This search covered 11 point defects in crystals that contain sulfur and sought a change in volume per atom of 0.9 %, within 0.1 %. Each candidate was calculated individually with r2SCAN using the unnamed plane-wave code. For each candidate, the distance to the site's neighbours had been obtained in earlier calculations. These values are shown below.

```json
[
  {"candidate": "CoS", "crystal structure": "NiAs type", "defect": "Fe-doped, cell of 36 atoms", "mean distance to neighbours (Å)": 2.3789},
  {"candidate": "BeAg2SiS4", "crystal structure": "I-4", "defect": "In-doped, cell of 40 atoms", "mean distance to neighbours (Å)": 2.4440},
  {"candidate": "Cu2GeTeS2", "crystal structure": "Imm2", "defect": "P-doped, cell of 30 atoms", "mean distance to neighbours (Å)": 2.2481},
  {"candidate": "NaBiS2", "crystal structure": "R-3m", "defect": "Cl-doped, cell of 28 atoms", "mean distance to neighbours (Å)": 3.0036},
  {"candidate": "NbPbS2", "crystal structure": "P6_3/mmc", "defect": "Te-doped, cell of 32 atoms", "mean distance to neighbours (Å)": 2.7465},
  {"candidate": "CdS", "crystal structure": "rock salt", "defect": "6.25% Lu", "mean distance to neighbours (Å)": 2.7003},
  {"candidate": "Pb6Te2Se3S", "crystal structure": "C2/m", "defect": "16.7% Cl", "mean distance to neighbours (Å)": 3.2223},
  {"candidate": "MgZn2CdS4", "crystal structure": "P3m1", "defect": "Al-doped, cell of 32 atoms", "mean distance to neighbours (Å)": 2.2832},
  {"candidate": "MgZn2Cd2S5", "crystal structure": "R3m", "defect": "P-doped, cell of 40 atoms", "mean distance to neighbours (Å)": 2.4598},
  {"candidate": "Ga4CdBi4S", "crystal structure": "Cm", "defect": "Ge-doped, cell of 30 atoms", "mean distance to neighbours (Å)": 2.7848},
  {"candidate": "Zr2CS", "crystal structure": "P6_3/mmc", "defect": "P-doped, cell of 32 atoms", "mean distance to neighbours (Å)": 2.6721}
]
```

Previous results on point defects in crystals that contain sulfur showed the distance to the site's neighbours and the change in volume per atom mostly rising together, those with a larger distance to the site's neighbours having a larger change in volume per atom. This guided the search. The calculation for P-doped Cu2GeTeS2, the first candidate, yielded 0.0 %. Since the value fell short of the target, the next candidate was chosen with a larger distance to the site's neighbours. The calculation for P-doped MgZn2Cd2S5 (2.4598 Å) yielded 0.5 %. The last two results, joined by a straight line, pointed to a distance to the site's neighbours of about 2.6292 Å. Among those left, P-doped Zr2CS was closest at 2.6721 Å, and it gave 0.2 %. The value for P-doped Zr2CS did not follow the rule of thumb and lay further from the target. The distance to the site's neighbours alone thus did not decide the outcome, and the search proceeded. Since the value fell short of the target, the next candidate was chosen with a larger distance to the site's neighbours. The calculation for Ge-doped Ga4CdBi4S (2.7848 Å) yielded 0.8 %. This value fell within the tolerance, so the crystal was accepted and the search was concluded.